## The thickness of a film with (110) faces at which IrO2 (Pa-3) reaches a given mean nearest-neighbour distance

The runs below search for the thickness of a film with (110) faces that gives IrO2 (Pa-3) a mean nearest-neighbour distance of 1.9334 Å, allowing 0.0030 Å either way. They were done with PBEsol in the unnamed code. The data set contains runs for 3.4, 5.2, 6.9 and 8.6 Å, and for no other settings.

The first setting tried is 5.2 Å, and the result is 1.9200 Å. Too low so far. A second point is needed to find the direction, and the run at 3.4 Å gives 1.8847 Å.

That moved away from the target. The search therefore turns to 6.9 Å, on the other side, which gives 1.9314 Å. The result is within the tolerance, so the search stops here.